We want the lattice parameter c of LaYAl2O6 (P4/mmm) to come to 7.394 Å, give or take 0.003 Å, by changing the pressure. Each run is a calculation with PBEsol in VASP. Only the following settings are available for runs: 0, 1.5, 3 and 4.5 GPa.

Starting at 0 GPa, we find 7.447 Å. Here pressure usually shortens the lattice parameters. With the value so far too high, that places the next run at 1.5 GPa, and the result there is 7.429 Å. If the value changes linearly, the target lies at about 4.4 GPa. So we take 4.5 GPa, the nearest setting, and find 7.396 Å. This result is close enough to the target of 7.394 Å, and we stop here after three runs.